For In2B3As2N3 (R3m), the pressure giving a density of 6.05 g/cm³ (within 0.02 g/cm³) is determined by a series of r2SCAN+rVV10 runs in the unnamed plane-wave code. No settings other than 0, 1.5, 3, 4.5 and 6 GPa were considered in the runs.

The search is started at 0 GPa, which gives 5.85 g/cm³.

So far the value is too low. 3 GPa is tried next, since pressure raises the density. It gives 6.05 g/cm³. This result lies within the tolerance, so no further runs are made.